The minimum direct gap of BaI2 (Pnma) as a function of thickness of a film with (001) faces

This exercise finds the thickness of a film with (001) faces giving BaI2 (Pnma) a minimum direct gap of 5.08 eV, within 0.04 eV. All runs are HSE06@PBE calculations in GPAW 26.7.0. All structures had been relaxed beforehand with PBE. The calculations can be set up for the following settings and no others: 5.4, 10.8, 16.3 and 21.7 Å.

The first run, at 5.4 Å, gives 5.31 eV. The first result, taken at an end of the range, was too high. This leaves only one direction open. Running with 16.3 Å gives 4.64 eV. We now know the answer lies between 5.4 Å and 16.3 Å. At 10.8 Å the result is 5.07 eV. The deviation from the target of 5.08 eV is within the tolerance, so no further runs are needed.